The question for this entry: at which strain along [001] under uniaxial stress does the mean nearest-neighbour distance of Ir (fcc) reach 2.716 Å, within 0.001 Å? We answer it with PET-MAD-S 1.6 calculations in UPET. Only 0, +1.2, +2.4 and +3.6 % are available as settings for a run.

At 0 % the result is 2.724 Å. With the first run at an end of the range and its value too high, there is just one side left to search. Next in line is +2.4 %, giving 2.707 Å. A straight line through the last two runs reaches the target at about +1.1 %. The nearest setting we can use is +1.2 %, and it gives 2.716 Å. That is within the tolerance, so the search ends here.